## Locating the biaxial strain in the (100) plane at which Si2N2O (Cmc2_1) reached the desired maximum zone-centre phonon frequency without LO shift

Calculations with PBEsol in Quantum ESPRESSO were made to find at which biaxial strain in the (100) plane the maximum zone-centre phonon frequency without LO shift of Si2N2O (Cmc2_1) would come to 1063.20 cm⁻¹, with a tolerance of 0.60 cm⁻¹. Calculations could be performed at 0, +1, +2 and +3 %, and at these settings alone.

The value obtained in the first run, at 0 %, was 1055.26 cm⁻¹. The opening run sat at the limit of the available settings and fell short of the target. With every remaining setting lying on one side, +1 % followed and gave 1058.70 cm⁻¹. The last two runs, joined by a straight line, pointed to about +2.3 %. The next run was therefore made at +2 %, the nearest setting available, and gave 1063.23 cm⁻¹. With this value inside the tolerance, the search was complete after three runs.

All calculations mentioned in this section appear below, listed in the sequence in which they were run.

| strain (%) | max. phonon at Γ, no LO shift (cm⁻¹) |
|---|---|
| 0 | 1055.26 |
| 1 | 1058.70 |
| 2 | 1063.23 |